## Searching crystals of space group P3m1 for a target mean nearest-neighbour distance

Here the task is to find, among 9 crystals of space group P3m1, a crystal with a mean nearest-neighbour distance of 2.03 Å, within 0.03 Å. The mean nearest-neighbour distance is calculated in VASP with rev-vdW-DF2, candidate by candidate.

The search can draw on the mean atomic mass of each candidate, already known and given in the table below.

```json
[
  {"candidate": "Ta3Ge2Pb3C4", "mean atomic mass (u)": 113.1},
  {"candidate": "CuGeSb2Te5", "mean atomic mass (u)": 113.1},
  {"candidate": "Ga2B4PN5", "mean atomic mass (u)": 23.6},
  {"candidate": "ZrTi3Te3Se5", "mean atomic mass (u)": 84.4},
  {"candidate": "TaGeSnC", "mean atomic mass (u)": 96.1},
  {"candidate": "TaWSeS3", "mean atomic mass (u)": 90.0},
  {"candidate": "Al4B2As3N3", "mean atomic mass (u)": 33.0},
  {"candidate": "InAuAsCl", "mean atomic mass (u)": 105.5},
  {"candidate": "Ti2NbSe4S2", "mean atomic mass (u)": 63.2}
]
```

Earlier results for crystals of space group P3m1 show that those with a higher mean atomic mass mostly have a larger mean nearest-neighbour distance. This relation guides the choice among the candidates.

1. For ZrTi3Te3Se5, the first candidate, the calculated mean nearest-neighbour distance is 2.66 Å.
2. This is too high, so a crystal with a lower mean atomic mass comes next: Ga2B4PN5, with a mean atomic mass of 23.6 u. It gives 1.74 Å.
3. A linear estimate from the last two results places the target near a mean atomic mass of 42.8 u. The closest remaining candidate is Al4B2As3N3, at 33.0 u, which yields 2.01 Å.

The value matches 2.03 Å within the tolerance, so this is the crystal sought.